Finding the biaxial strain in the (001) plane that gives Sn (diamond) a set minimum optical phonon frequency

Which biaxial strain in the (001) plane gives Sn (diamond) a minimum optical phonon frequency of 201.9 cm⁻¹, within 0.6 cm⁻¹? Each run is a GFN1-xTB calculation in tblite 0.8.0. Only the settings -3, -1.5, +1.5 and +3 % are open for runs.

At +1.5 % the calculation gives 207.2 cm⁻¹.

The value is above the target, and the direction is not yet known. Second run at -1.5 % gives 213.2 cm⁻¹.

A straight line through the last two runs reaches the target at about +4.1 %. Nearest available setting: +3 %, giving 202.0 cm⁻¹.

This meets the target within the tolerance, and no further runs are needed.